We want the band gap of Ta2O5 (Pmm2) to be 3.552 eV, within 0.008 eV, and vary the strain along [010] under uniaxial stress to get there. The calculations use HSEsol in the unnamed code. These values rest on structures relaxed earlier with PBEsol. Possible runs are restricted to the settings -3.6, -2.4, -1.2 and 0 %.

A first calculation at 0 % gives 3.448 eV. Next run: -2.4 %, which gives 3.553 eV. It was chosen because the first run used a setting at one end of the range and gave too low a value, so all remaining candidates lie on one side. The result falls within the tolerance. No further runs are needed.